## Finding the pressure that gives Zr3HfO8 (I-42m) the wanted lattice parameter a

For Zr3HfO8 (I-42m), I want to know at which pressure the lattice parameter a equals 5.044 Å to within 0.004 Å. I run the unnamed code with r2SCAN at a series of settings to find out. I can only run calculations at the following settings: 0, 3, 6 and 12 GPa.

My first calculation was at 0 GPa. The result is 5.084 Å.
The value so far was too high. Since pressure usually shortens the lattice parameters, I moved to 3 GPa, on the side this points to, and obtained 5.065 Å.
Drawing a straight line through the last two results, I estimate the target at roughly 6.3 GPa. I ran the closest available setting, 6 GPa, and got 5.046 Å.
With that, the target of 5.044 Å is met within the tolerance, after three runs in total.